# Screening of crystals that contain sulfur for a target band gap

The band gap of 9 crystals that contain sulfur is computed candidate by candidate at the PBEsol+U level in Quantum ESPRESSO until a value of 2.498 eV within 0.060 eV is obtained. The crystal structures had been relaxed beforehand with PBEsol. The table below lists the previously known mean atomic mass of each candidate.

```
candidate  structure  mean atomic mass (u)
ZnCdSeS         P3m1                 72.21
Zn4TeS3        P-43m                 60.66
CuCSN            R3m                 30.41
ZnHgSeS         P3m1                 94.25
Zn2SeS          P3m1                 60.45
Zn4Te3S        P-43m                 84.55
ZnPbSeS         P3m1                 95.90
Hg5SeS4          R3m                121.02
Cd4TeS3         P3m1                 84.18
```

For crystals that contain sulfur, it is known from earlier results that the band gap is mostly smaller where the mean atomic mass is higher. This relation is applied when candidates are chosen. The first candidate, ZnHgSeS, yields a band gap of 0.000 eV. As the result is too low, CuCSN is calculated next, its mean atomic mass of 30.41 u being lower. It yields 2.466 eV. With this value, the target of 2.498 eV is reached, and this crystal was taken as the answer after two runs.